A survey of crystals that contain niobium for a target density

Calculations with UPET, using PET-OMat-S, are performed candidate by candidate in order to find which of 15 crystals that contain niobium has a density of 13.4 g/cm³, within 0.4 g/cm³. The mean atomic mass is already known for every candidate and is listed in the following table.

```
candidate,structure,mean atomic mass (u)
NbCrO4,Cmmm,34.8
NbW3C4,Imm2,86.6
TaNbWC3,Imm2,82.3
NbCu3S4,P-43m,51.5
Zr4Nb2C3N3,Pm,52.4
Ti3Nb2Cu5,P3m1,64.7
NbSi3C4,P3m1,28.2
NbAlC2,R-3m,36.0
TaNb4N5,I4/mmm,62.3
NbW,Amm2,138.4
Ba2NbFeO6,I4/mmm,51.9
TiNb2Co4Ag,R-3m,72.2
HfTa2NbN4,Pmm2,86.2
TaNb2Co3,Cm,90.6
Ta3NbO10,P4mm,56.8
```

In earlier results for crystals that contain niobium, the mean atomic masses and densities have mostly risen together, a higher mean atomic mass usually meaning a higher density. The selection follows this pattern.

For Ba2NbFeO6, the first crystal calculated, the density is 6.2 g/cm³.

To raise the result, a candidate with a higher mean atomic mass is needed, and TaNb2Co3 (90.6 u) is calculated next, giving 10.4 g/cm³.

Being too low, the result points towards a higher mean atomic mass. The choice falls on NbW (138.4 u), which gives 13.4 g/cm³.

This is the crystal that was looked for, and no further candidates need be examined.